Sequential B3LYP calculations in PySCF are used to identify, among 11 crystals that contain silicon, a crystal with a band gap of 1.345 eV within 0.020 eV. Crystal structures were relaxed beforehand with r2SCAN.

The mean atomic mass of each candidate is known beforehand and listed below.

| candidate | mean atomic mass (u) |
|---|---|
| SiC (zinc blende) | 20.05 |
| SiGeSn2 (P-4m2) | 84.53 |
| SiSn (wurtzite) | 73.40 |
| Si3Sn (P3m1) | 50.74 |
| SiSn (zinc blende) | 73.40 |
| Si5Ge3 (Pm) | 44.79 |
| LiAlSi (half-Heusler) | 20.67 |
| CdSiAs2 (I-42d) | 72.58 |
| Si3Ge2Sn (P3m1) | 58.04 |
| SiGe (zinc blende) | 50.36 |
| SiSn (P3m1) | 73.40 |

Among crystals that contain silicon, previous calculations indicate that those with a higher mean atomic mass mostly have a smaller band gap, which is used to select the next candidate.

1. The first calculation, for CdSiAs2, yields 1.612 eV.
2. Since the result is too high, the next candidate has a higher mean atomic mass. SiSn (wurtzite), with 73.40 u, gives 1.345 eV.

As this result lies within tolerance of the target value, this crystal is the one sought.